### Target ionisation energy in films with (100) faces: a candidate search

Which of 12 films with (100) faces has an ionisation energy of 5.404 eV, within 0.100 eV? This was determined by calculating the ionisation energy of one candidate at a time in CP2K 2026.2 with PBE+D3(BJ). Structural relaxation was done separately with PBEsol, and the relaxed structures were used as input. Earlier calculations provide band gap for all candidates, as summarised below.

| candidate | crystal structure | film | band gap (eV) |
|---|---|---|---|
| Al2O3(100) | C2/m | 5.7 Å | 4.37 |
| Bi2SeO2(100) | I4/mmm | 3.9 Å | 1.56 |
| CuSbS2(100) | Pnma | 15.0 Å | 0.24 |
| GaCu2BS4(100) | I-4 | 10.2 Å | 0.99 |
| Ga3In2As4P(100) | I-4m2 | 6.1 Å | 0.22 |
| Ga3Sb2As(100) | I-4m2 | 8.4 Å | 0.44 |
| LaTeF(100) | P4/nmm | 10.6 Å | 1.29 |
| KLaC2O6(100) | Pmn2_1 | 5.1 Å | 3.40 |
| SrCa2F6(100) | I4/mmm | 7.8 Å | 5.80 |
| GeO2(100) | rutile | 6.6 Å | 2.37 |
| AlGa4P5(100) | I-4m2 | 3.9 Å | 1.95 |
| In5As2P3(100) | I-4m2 | 6.3 Å | 0.47 |

Among films with (100) faces, band gap and ionisation energy mostly rise together according to earlier results. This trend was used to pick the next candidate.

GeO2(100) was calculated first and gives 8.416 eV.

As the result is above the target, Ga3In2As4P(100) was chosen next for its smaller band gap (0.22 eV). This gives 4.919 eV.

The linear estimate based on the last two points gives a band gap of about 0.52 eV. Among the candidates not yet calculated, In5As2P3(100) is closest at 0.47 eV. It gives 5.097 eV.

As the result is below the target, GaCu2BS4(100) was chosen next for its larger band gap (0.99 eV). This gives 5.442 eV.

This crystal is thus the one that was sought, found after four runs.